## Search over biaxial strain in the (111) plane for a target volume per atom in BaSnO3 (cubic perovskite)

At which biaxial strain in the (111) plane does the volume per atom of BaSnO3 (cubic perovskite) come to 14.277 Å³, within 0.050 Å³? We answer this with PBE runs in Quantum ESPRESSO 7.5. The setup allows runs at -1.5, 0, +1.5 and +3 % and at no other settings.

Starting point 0 %. Result: 14.616 Å³.
The value so far is too high. Since stretching a crystal usually gives it more volume, the next run moves to -1.5 %, which gives 14.312 Å³.
That is within the tolerance. The search takes two runs in total.